**The strain along [100] under uniaxial stress at which AlBP2 (P-4m2) reaches a target volume per atom**

At which strain along [100] under uniaxial stress does the volume per atom of AlBP2 (P-4m2) come to 15.783 Å³? We accept results within 0.020 Å³. The calculations use PBEsol in Quantum ESPRESSO. The runs are limited to -2, -1, 0, +1 and +2 %.

The first run is at 0 %. It gives 15.680 Å³.

The value so far is too low. We know that stretching a crystal usually gives it more volume. So the next run used +2 %. It gave 15.882 Å³.

From the last two runs, a straight line puts the target near +1.0 %. We use +1 %, which is nearest. This gives 15.782 Å³.

So the target of 15.783 Å³ is met within the tolerance. It took three runs.